**The band gap of crystals that contain aluminium: a screening for a target value**

The question is which of 10 crystals that contain aluminium has a band gap of 7.210 eV, to within 0.060 eV. Candidates are calculated one after the other with LDA in Elk. The geometries used here come from an earlier relaxation with PBE.

The following table gives the known mean atomic mass of each candidate.

```
candidate         mean atomic mass (u)
AlCu3 (Fm-3m)                    54.41
AlMo4P2C (P-3m1)                 60.59
GaAlP2 (P-4m2)                   39.66
AlGaAsP (R3m)                    50.65
Al2Cu (Immm)                     39.17
AlF3 (R-3c)                      20.99
AlInP2 (P-4m2)                   50.94
TiAlCoNi (P4mm)                  48.12
AlSb (rock salt)                 74.37
ScAlN2 (P4/mmm)                  24.99
```

Among crystals that contain aluminium, a higher mean atomic mass mostly goes with a smaller value of the band gap, according to earlier results. The search uses this relation. The search starts with AlGaAsP, which gives 0.890 eV. The result is below the target. Moving to a lower mean atomic mass leads to AlF3, whose mean atomic mass is 20.99 u. The calculation gives 7.174 eV. It meets the target of 7.210 eV within the tolerance. The search ends after two runs.